Goal: among 12 crystals of space group C2 that contain nitrogen, one with a band gap of 4.13 eV, within 0.08 eV. I run HSE06@PBE in GPAW on the candidates one after the other. I used structures relaxed beforehand with PBEsol.

For each candidate I already have the mean atomic mass:

\begin{tabular}{lr}
\hline
candidate & mean atomic mass (u) \\
\hline
LiNb2AgN3F3 & 39.96 \\
InAlN2 & 42.45 \\
YAlN2 & 35.98 \\
Si2GeSn3N8 & 42.64 \\
Ga3In2N5 & 50.88 \\
ZrHf2Si2GeN8 & 49.22 \\
HfSi2Ge3N8 & 40.33 \\
Ga4N3F3 & 37.79 \\
NaLi3H8N4 & 6.74 \\
CsRbRe2N4F4 & 60.23 \\
Al4N3F3 & 20.69 \\
Zr3Si3N8 & 33.57 \\
\hline
\end{tabular}

Among crystals of space group C2 that contain nitrogen, a higher mean atomic mass has mostly gone with a smaller band gap in earlier results, so I let that guide the choice.

I started with Ga3In2N5 and got 1.74 eV. Too low. I moved to NaLi3H8N4, whose mean atomic mass is lower (6.74 u), and got 4.09 eV. That matches 4.13 eV within tolerance, so I have my crystal.